At which biaxial strain in the (0001) plane does the effective electron mass of Ga4SeS3 (P3m1) reach 0.168 mₑ, within 0.002 mₑ? Calculations with PBE+D3(BJ) in VASP 6.6.1 answer this. Only the settings -1.6, -0.8, +0.8 and +1.6 % are available for a run, and the search stays within them.

We start at +0.8 % and obtain 0.174 mₑ.

We need a second point, because the value is too high and one run does not show the way. At -0.8 % we get 0.569 mₑ.

We reverse direction, because the last step increased the distance to the target. At +1.6 % we get 0.165 mₑ.

The target of 0.168 mₑ lies between the results for +0.8 % and +1.6 %, two neighbouring settings, but neither result falls within the tolerance. The closest is +1.6 %, with 0.165 mₑ. A straight line between the two results reaches the target at about +1.33 %.